### Selecting from crystals that contain palladium for a required volume per atom

This section describes a search over 10 crystals that contain palladium. The target is a volume per atom of 14.1 Å³, with a tolerance of 0.3 Å³, and each volume per atom is computed with MACE-MPA-0 in MACE, one candidate at a time.

Below are the candidates together with their known mean atomic mass.

\begin{tabular}{lr}
\hline
candidate & mean atomic mass (u) \\
\hline
CoPdGe (P3m1) & 79 \\
ZrPdSi (P-62m) & 75 \\
PdIrSi2 (Pmn2\_1) & 89 \\
NiPdH4S2O10 (P-1) & 22 \\
Ni6Pd (R-3) & 66 \\
Ni5Pd3 (I4/mmm) & 77 \\
PdTe (NiAs type) & 117 \\
MnNi2Pd (I-4m2) & 70 \\
Ti2PdIrSi4 (Pm) & 63 \\
LuPdGe (P6\_3mc) & 118 \\
\hline
\end{tabular}

Among crystals that contain palladium, a higher mean atomic mass mostly goes with a larger volume per atom, according to earlier results. This guided which candidate to try next.

The first candidate is Ni5Pd3, and its volume per atom comes out as 12.7 Å³. To bring the value up, we take PdIrSi2, which has a higher mean atomic mass (89 u). This gives 14.7 Å³. The next candidate is chosen with a straight line through the last two results, which meets the target at a mean atomic mass of about 85 u. This is closest to CoPdGe (79 u), which gives 14.1 Å³. This crystal is the one the search was after. Finding it took three runs in total.